We look for the biaxial strain in the (001) plane at which the density of VCl2 (C2/m) equals 3.26 g/cm³, allowing a tolerance of 0.01 g/cm³. The answer comes from calculations with PBE+D3(BJ) in GPAW. Keep in mind that runs exist only for 0, +0.75, +1.5 and +2.25 %, so the answer must be one of these settings.

Run one is made at 0 %. It gives 3.35 g/cm³. The value so far is too high. Since stretching a crystal usually lowers its density, the next setting to try is +1.5 %, which gives 3.29 g/cm³. From the last two runs, a linear estimate places the target at roughly +2.25 %. The next run is at +2.25 %, the closest available setting, and yields 3.26 g/cm³. That result is close enough to the target of 3.26 g/cm³, and no further runs are needed.

The table below lists every run described above, in the order in which it was carried out.

| strain (%) | density (g/cm³) |
|---|---|
| 0 | 3.35 |
| 1.5 | 3.29 |
| 2.25 | 3.26 |